We search 15 sulfur-doped crystals that contain selenium for a maximum gap near the Fermi level of 0.304 eV, within 0.020 eV, calculating one candidate at a time with PBE+D3(BJ) in GPAW. The table below collects the distance to the site's neighbours of each candidate, as earlier calculations give it.

| candidate | crystal structure | defect | mean distance to neighbours (Å) |
|---|---|---|---|
| As2Se3 | C2/m | S-doped, cell of 30 atoms | 2.507 |
| Ga2TeSe | P-6m2 | S-doped, cell of 32 atoms | 2.390 |
| InSe | P6_3/mmc | S-doped, cell of 32 atoms | 2.551 |
| WMo2Se6 | Cm | S-doped, cell of 27 atoms | 2.408 |
| GaIn3TeSe3 | P3m1 | S-doped, cell of 32 atoms | 2.554 |
| Ga2In2TeSe3 | P3m1 | S-doped, cell of 32 atoms | 2.544 |
| SnSe2 | CdI2 type | S-doped, cell of 27 atoms | 2.614 |
| HfSnSe4 | P-3m1 | S-doped, cell of 24 atoms | 2.555 |
| Ga4Te3Se | P3m1 | S-doped, cell of 32 atoms | 2.450 |
| Ga3InSe4 | P3m1 | S-doped, cell of 32 atoms | 2.400 |
| WSe2 | P6_3/mmc | S-doped, cell of 24 atoms | 2.412 |
| WMoSe4 | P-6m2 | S-doped, cell of 24 atoms | 2.405 |
| WMo3TeSe7 | Cm | S-doped, cell of 24 atoms | 2.409 |
| Ga4TeSe3 | P3m1 | S-doped, cell of 32 atoms | 2.407 |
| Al2Se2BrCl | Pmm2 | S-doped, −1.2% biaxial strain in the (001) plane, cell of 24 atoms | 2.231 |

We lean on a trend from earlier results. In sulfur-doped crystals that contain selenium, the ones with a larger distance to the site's neighbours mostly show a smaller maximum gap near the Fermi level, and that tells us where to look.

The first candidate is S-doped WMoSe4, which gives 0.765 eV. That lands too high. We choose S-doped GaIn3TeSe3, which has a larger distance to the site's neighbours of 2.554 Å, and get 0.294 eV. Here we find it: this is the crystal we are after.